Calculations with LDA, performed in SIESTA, are used to determine the biaxial strain in the (001) plane at which the mean nearest-neighbour distance of HfO2 (Pnma) equals 2.1207 Å to within 0.0003 Å. Within this study, a crystal can be evaluated at -2.4, -1.2, 0, +1.2 and +2.4 % only.

The initial setting is -2.4 %. This gives 2.1213 Å.

The first run lay at the limit of the available settings, and its value is too high. Of the settings left, 0 % is taken next. The result is 2.1164 Å.

The target is bracketed by the runs at -2.4 % and 0 %. A run at -1.2 %, between these settings, returns 2.1206 Å.

This value satisfies the tolerance, and the search therefore ends.

Exactly 2.1207 Å would, by interpolation between the runs, correspond to a setting of about -1.37 %.